### Search over strain along [0001] under uniaxial stress for a wanted volume per atom of GaInP2 (P3m1)

The volume per atom of GaInP2 (P3m1) is to reach 23.849 Å³ within 0.030 Å³. The strain along [0001] under uniaxial stress needed is found by calculations with PW91 in GPAW 26.7.0. Calculations can be run at 0, +1.2, +2.4 and +3.6 % and at no other settings.

Run 1 at 0 %: 23.690 Å³. The result is too low, and stretching a crystal usually gives it more volume. The search therefore continues with +2.4 %, giving 24.043 Å³. By a straight line through the last two runs, the target lies at about +1.1 %. Run at +1.2 %, the nearest available: 23.864 Å³. That matches 23.849 Å³ within tolerance, and the search stops here, after three runs.

All runs, in the order made:

```
strain (%)  volume per atom (Å³)
0                         23.690
2.4                       24.043
1.2                       23.864
```